**Which biaxial strain in the (110) plane gives the wanted mean nearest-neighbour distance for Ni2B (I4/mcm)**

At which biaxial strain in the (110) plane does the mean nearest-neighbour distance of Ni2B (I4/mcm) equal 2.1224 Å, within 0.0008 Å? Calculations with PBE in VASP settle it. Only -1, 0, +1 and +2 % can be used. Other settings are not available for runs.

First run: at 0 %, the value is 2.1328 Å. So far the result is too high. Since stretching a crystal usually moves its atoms apart, the search moves to −1 %. That run gives 2.1221 Å. The run at −1 % gives 2.1221 Å. That meets the target of 2.1224 Å. The search took two runs.